The in-plane stress of BiFeO3 (R3c) as a function of biaxial strain in the (10-10) plane: work so far

The question for BiFeO3 (R3c) is at which biaxial strain in the (10-10) plane its in-plane stress reaches 2.240 GPa, within 0.300 GPa. We answer it with r2SCAN calculations in the unnamed plane-wave code. The calculations can be done at -2, -1, +1 and +2 % and at no other settings.

A first run at -1 % yields -1.442 GPa. Our current value was too low. Physics helps here: more stretching needs more tensile stress. That fixes the side of the next setting, +1 %, and the run there gave 1.193 GPa. Taking a straight line through the last two runs, we expect the target near +1.8 %. The run at +2 %, the nearest setting available, gives 2.190 GPa. This result is inside the tolerance, so the search is complete.